For Ti2C (Fd-3m), we need the biaxial strain in the (001) plane at which its volume per atom comes to 13.367 Å³ within 0.020 Å³. We find it with SevenNet-0 runs in SevenNet 0.13.0. Only the settings -3, -2, -1 and 0 % are available for runs.

Starting at 0 %, the calculation yields 13.409 Å³. So far the result is too high. Given that stretching a crystal usually gives it more volume, -2 % is the natural next step, and it gives 13.154 Å³.

Next comes -1 %, between -2 % and 0 %, where the target lies. It gives 13.290 Å³. Neither -1 % nor 0 %, which are neighbours among the available settings, gives a result within the tolerance, although 13.367 Å³ lies between the two. Of these, 0 % is closer, with 13.409 Å³. A linear estimate places the target near -0.4 %.